## Finding the share of Ge replaced by Si that gives Ge (diamond) a chosen mean nearest-neighbour distance

The question is what share of Ge replaced by Si brings the mean nearest-neighbour distance of Ge (diamond) to 2.41 Å, give or take 0.01 Å. It is settled by PBEsol calculations in GPAW. The available settings are 0, 12.5, 50, 75 and 100 %, and no others.

Starting at 75 %, the value comes out at 2.37 Å. This falls short, but a single run gives no direction. A second run, at 100 %, gives 2.36 Å. The step took the value further off. On the other side, at 50 %, the result is 2.41 Å. That meets the target of 2.41 Å within the tolerance, so no further runs are needed.